# Searching among crystals of four elements for a target formation energy

Which of these 11 crystals of four elements has a formation energy of −0.565 eV/atom, within 0.100 eV/atom? We calculate the formation energy with SevenNet-0 in SevenNet, one candidate at a time. Earlier calculations provide the mean nearest-neighbour distance for all candidates, listed here.

```
candidate    structure  mean nearest-neighbour distance (Å)
LaTa2AlO8           C2                                 1.93
TiCdSO2         P4/mmm                                 2.19
YAgSO              R3m                                 2.45
LaYAl2O6          Imm2                                 2.00
BaHfGa2O6        I-42m                                 2.09
TiSi2SnO8           P3                                 1.71
TiGeN2O             Cc                                 1.81
ZrTaVN3            P-6                                 2.14
Ti3TaAl6Ni2       P2/m                                 2.59
ZrHf6TiO16        Amm2                                 2.02
Al4NiIr2Ru        R-3m                                 2.56
```

We can use what is known about crystals of four elements. In earlier results, those with a larger mean nearest-neighbour distance mostly had a higher formation energy, and we choose the next candidate accordingly.

The search starts at TiGeN2O, and the formation energy we obtain is −1.235 eV/atom. That is too low, so we turn to a crystal with a larger mean nearest-neighbour distance: LaYAl2O6, with 2.00 Å. It gives −3.323 eV/atom. With LaYAl2O6, the result moved away from the target although the mean nearest-neighbour distance pointed the other way. We take this into account and go on. To bring the result up, we pick a crystal with a larger mean nearest-neighbour distance, namely Ti3TaAl6Ni2 at 2.59 Å. The calculation gives −0.506 eV/atom. This crystal is the one we were looking for, since its result lies within the tolerance of the target.